In this exercise, the biaxial strain in the (0001) plane is varied until the mean nearest-neighbour distance of Al2O3 (R3m) lies within 0.001 Å of 1.862 Å. The mean nearest-neighbour distance is calculated with PBEsol in the unnamed plane-wave code. Runs can only be set up at the following settings: -0.75, 0, +0.75 and +1.5 %.

The first run, at +0.75 %, gives 1.873 Å. So far the result is too high, and it is known that stretching a crystal usually moves its atoms apart. The search therefore continues with 0 % and obtains 1.868 Å. Next, a linear estimate from the last two runs gives about -0.90 %, so the run is made at -0.75 %. It gives 1.862 Å. Since this is within the tolerance, no further runs are needed. In total the search took three runs.